Finding the thickness of a film with (0001) faces that gives GeO2 (P3_221) a chosen minimum direct gap

Our goal: tune the thickness of a film with (0001) faces until the minimum direct gap of GeO2 (P3_221) comes to 2.30 eV, to within 0.04 eV. Each run is a PBEsol calculation done in GPAW. One thing to keep in mind is that the structures were relaxed with LDA before these calculations were done. Keep in mind that runs are possible only at 5.6, 7.5, 9.4 and 11.3 Å, and at no other setting.

Starting at 7.5 Å, we get 3.03 eV. That is too high, and from one run we can't tell which way to go. So we try 11.3 Å as well, which gives 3.14 eV. Wrong direction. We turn around and try 5.6 Å, which gives 2.30 eV. This is close enough to 2.30 eV, and we can stop after three runs.